I searched for the pressure at which the lattice parameter a of TiAl3 (I4/mmm) is 3.7838 Å, give or take 0.0030 Å, using PBEsol in VASP. Only 0, 1.5, 3 and 6 GPa are available as settings for these runs.

First I tried 0 GPa and got 3.8156 Å. With the current value too high, and given that pressure usually shortens the lattice parameters, the sensible next step was 1.5 GPa. It produced 3.7995 Å.

Going by a straight line through the last two points, about 3.0 GPa should hit the target. The nearest setting, 3 GPa, gave 3.7841 Å. That was close enough, so the search ended after three runs.